**Finding the thickness of a film with (100) faces that gives GaAlP2 (P-4m2) a chosen mean nearest-neighbour distance**

Using PBE in VASP 6.6.1, we look for the thickness of a film with (100) faces at which GaAlP2 (P-4m2) has a mean nearest-neighbour distance of 2.363 Å, give or take 0.001 Å. The available settings are 5.8, 9.7, 13.6 and 17.5 Å. Calculations at any other setting cannot be requested.

A first run at 9.7 Å yields 2.359 Å. That falls short of the target. To learn which way to move, we run a second calculation at 13.6 Å and obtain 2.363 Å. Since this is close enough to 2.363 Å, within the tolerance, no further runs are needed. The search took two runs in total.